The aim is to find the biaxial strain in the (100) plane at which the volume per atom of Ca4BiPO (I4mm) reaches 24.95 Å³ within 0.03 Å³. Each run uses PBE in the unnamed plane-wave code. Only the settings -0.5, 0, +0.5 and +1 % are available for calculation.

A first calculation at 0 % gives 24.77 Å³. The search has so far given a value that is too low. We used the fact that stretching a crystal usually gives it more volume to choose the next setting. That setting is +1 %. The result is 25.14 Å³. From a straight line through the last two results, the target lies at about +0.49 %. The next run is at +0.5 % and gives 24.96 Å³. This result matches the target of 24.95 Å³ within the tolerance. The search ends here, after three runs.